# Finding the pressure that gives Ta2Nb2CN3 (P4/mmm) a target change in volume per atom

Task: find the pressure at which the change in volume per atom of Ta2Nb2CN3 (P4/mmm) reaches −0.61 %, within 0.09 %. Each run calculates the change in volume per atom with PET-OMat-S in UPET. Calculations can be run at 2, 4, 6 and 8 GPa and at no other settings.

A first run at 8 GPa yields −2.47 %. The first run was made at an end of the range, and its value falls short of the target. This leaves settings on one side only, and 4 GPa, run next, gives −1.29 %.

A straight line through the last two runs reaches the target at about 1.7 GPa. The nearest available setting, 2 GPa, gives −0.66 %. This is within the tolerance, so the search ends.

The complete list of runs, in chronological order, is as follows.

```
pressure (GPa),change in volume (%)
8,-2.47
4,-1.29
2,-0.66
```